**Search over thickness of a film with (010) faces for a set work function in WSiGe (Cmmm)**

At what thickness of a film with (010) faces does the work function of WSiGe (Cmmm) reach 4.364 eV, within 0.007 eV? Calculations with PBE in GPAW answer this. Runs are available only at 4, 8.1, 12.1 and 16.2 Å.

First run: 4.338 eV at 12.1 Å. This is too low. One run does not show which way to go, so a second run is made at 16.2 Å. It gives 4.318 eV.

Moving that way made things worse. The other side is tried next, at 8.1 Å. The result is 4.368 eV. The search ends here, after three runs. The result is within the tolerance.